It is asked which of 17 films that contain barium has an ionisation energy of 6.21 eV, within 0.10 eV. The ionisation energy is calculated with PBE in VASP 6.6.1 for one candidate at a time. The table below lists the band gap of the candidates, as obtained in earlier calculations.

| candidate | crystal structure | film | band gap (eV) |
|---|---|---|---|
| BaMg2Sb2(10-11) | P-3m1 | 7.4 Å | 0.9 |
| BaAgO2(001) | Cmcm | 8.7 Å | 0.9 |
| BaSeS(010) | Cc | 9.9 Å | 1.2 |
| BaCd2BiSb(11-20) | P3m1 | 7.4 Å | 0.2 |
| Ba2YNbO6(110) | Fm-3m | 6.0 Å | 2.2 |
| BaS2(010) | C2/c | 7.2 Å | 1.2 |
| BaFe2P2O8(100) | P-1 | 4.0 Å | 0.8 |
| BaSrF4(11-20) | R-3m | 4.3 Å | 5.7 |
| BaMg2P2(11-20) | P-3m1 | 13.2 Å | 1.4 |
| BaCl2(110) | fluorite | 10.3 Å | 4.8 |
| BaSrO2(110) | P4/mmm | 8.2 Å | 1.8 |
| BaS(001) | rock salt | 16.1 Å | 2.1 |
| Ba2LaTaO6(010) | C2/m | 6.1 Å | 2.1 |
| Ba3ZnP2S(110) | P4/mmm | 9.9 Å | 0.5 |
| BaAg2S2(11-20) | P-3m1 | 4.4 Å | 1.3 |
| Ba3Zn2As4(010) | C2/m | 4.5 Å | 0.4 |
| Ba2HfO4(001) | I4/mmm | 20.3 Å | 2.7 |

Among films that contain barium, earlier results indicate that the ionisation energy is mostly higher where the band gap is larger. The candidates are selected with this in mind.

The search begins with BaAg2S2(11-20), and its ionisation energy is found to be 3.93 eV. To raise the result, a crystal with a larger band gap is required, and BaCl2(110), with 4.8 eV, is selected. It gives 6.25 eV. This crystal meets the target of 6.21 eV within the tolerance and is thus the one that was sought. The search required two runs.